For Ni2PtSi2Ge (Pmm2), which pressure brings the lattice parameter b to 3.3030 Å, give or take 0.0050 Å? We find out by running PBEsol in the unnamed plane-wave code. Only the settings 0, 4, 8 and 16 GPa can actually be computed here.

We start at 0 GPa and get 3.3320 Å. We are too high at the moment. Recall that pressure usually shortens the lattice parameters. Following that, we try 8 GPa next, which gives 3.2711 Å.

A straight line through the last two runs reaches the target at about 3.8 GPa. The nearest available setting is 4 GPa, and it gives 3.3008 Å. That is within the tolerance, so the search ends here after three runs.